Finding the biaxial strain in the (001) plane that gives Ba2ZrSi2O8 (P4bm) the wanted density

The question is at which biaxial strain in the (001) plane the density of Ba2ZrSi2O8 (P4bm) reaches 4.50 g/cm³, within 0.01 g/cm³. I answered it with PET-MAD-S 1.6 calculations in UPET 0.3.1. For reference, the setup only allows runs at -3, -1.5, 0, +1.5 and +3 %.

The first run, at -1.5 %, gives 4.64 g/cm³. As the value is too high and stretching a crystal usually lowers its density, the search shifts to +1.5 %. That run gave 4.54 g/cm³. Drawing a straight line through the last two results puts the target at roughly +2.7 %. The closest available setting, +3 %, gives 4.50 g/cm³. That's within the tolerance, so the search is done.